This search goes through 10 films with (10-10) faces one at a time, calculating the surface energy with PBEsol in VASP 6.6.1, until one reaches 2.9 J/m² within 0.1 J/m².

The table gives the mean nearest-neighbour distance of each candidate, taken from earlier calculations.

| candidate | crystal structure | film | mean nearest-neighbour distance (Å) |
|---|---|---|---|
| Al2Cu(10-10) | P-3m1 | 12.3 Å | 2.484 |
| VBe2(10-10) | P6_3/mmc | 3.8 Å | 2.125 |
| CoAg(10-10) | NiAs type | 9.2 Å | 2.488 |
| Sc2InN3(10-10) | P-3m1 | 11.1 Å | 2.122 |
| Pb5Sb(10-10) | R32 | 6.9 Å | 3.156 |
| TiWN2(10-10) | P-3m1 | 7.3 Å | 2.071 |
| GaInS3(10-10) | R32 | 7.4 Å | 2.352 |
| HfNi2Sb(10-10) | P6_3/mmc | 7.2 Å | 2.421 |
| MoP(10-10) | NiAs type | 5.5 Å | 2.396 |
| PtTe(10-10) | NiAs type | 7.3 Å | 2.742 |

Going by earlier results for films with (10-10) faces, candidates with a larger mean nearest-neighbour distance should mostly have a lower surface energy, so the choice is made on that basis.

Starting with HfNi2Sb(10-10), we obtain 2.2 J/m². The result is below the target, so we moved to VBe2(10-10), whose mean nearest-neighbour distance is smaller at 2.125 Å. It gives 3.0 J/m². This is the crystal sought, so the search ends here.